For HfC (rock salt), the biaxial strain in the (001) plane is varied until the strain normal to the plane lies within 0.040 % of -0.271 %. The strain normal to the plane at each setting is calculated with PBEsol in VASP 6.6.1. Runs are available only at -1, -0.5, +0.5 and +1 %.

Run 1 at +0.5 %: -0.197 %. The current value is too high, and a crystal that is stretched in a plane usually gets thinner across it. This points to +1 % as the next setting. It gives -0.390 %. The search ends without a match. Results for +0.5 % and +1 %, adjacent settings, lie on either side of -0.271 %, both outside the tolerance. The nearest is +0.5 % at -0.197 %. Interpolating linearly gives about +0.69 %.